# Search over biaxial strain in the (0001) plane for a target volume per atom in AlB2 (P6/mmm)

For AlB2 (P6/mmm), the biaxial strain in the (0001) plane was sought at which the volume per atom equalled 7.99 Å³ to within 0.02 Å³. All runs used MACE-MPA-0 in MACE 0.3.16. The calculations could be set up at -4.5, -3, -1.5 and 0 % and at no other settings.

At 0 %, the initial run yielded 8.40 Å³. Because stretching a crystal usually gives it more volume, and because the value so far was too high, the search continued with -1.5 %. This run gave 8.26 Å³. A straight line through the last two runs reached the target at about -4.4 %. The nearest available setting was -4.5 %, which gave 7.99 Å³. This was within the tolerance, and the search ended after three runs.